The goal is to find the strain along [0001] under uniaxial stress at which the minimum direct gap of Al2InAs3 (P3m1) comes to 0.728 eV, give or take 0.010 eV. The tool for this is PBEsol, run in the unnamed code. Runs were possible at a fixed set of values, namely 0, +0.8, +1.6 and +2.4 %.

A first run at 0 % returns 0.796 eV.

The first run sat at one end of the range of settings, and its result came out too high. That leaves settings on one side only. The next run, at +0.8 %, gives 0.731 eV. This result is close enough to the target of 0.728 eV. The search is over after two runs.